For K2SiF6 (Fm-3m), the pressure giving an isotopically pure lattice thermal conductivity at 300 K of 4.3 W/(m K) within 0.2 W/(m K) is located by calculations with PBEsol in VASP. Runs can be performed at 3, 6, 9 and 12 GPa, and at no other setting.

The first run, at 12 GPa, gives 5.5 W/(m K). The first run used the extreme setting at one end of the available range, and its value was already too high. Only settings on one side of it could therefore bring the value down, and the next run used 6 GPa, which gave 3.2 W/(m K). A straight line through the last two runs reaches the target at about 8.9 GPa. The nearest available setting is 9 GPa, which gives 4.3 W/(m K). With 4.3 W/(m K) at 9 GPa, the target of 4.3 W/(m K) is met. In total, three runs were made.

The runs described above are given in the table below in chronological order.

| pressure (GPa) | lattice thermal conductivity at 300 K, single isotopes (W/(m K)) |
|---|---|
| 12 | 5.5 |
| 6 | 3.2 |
| 9 | 4.3 |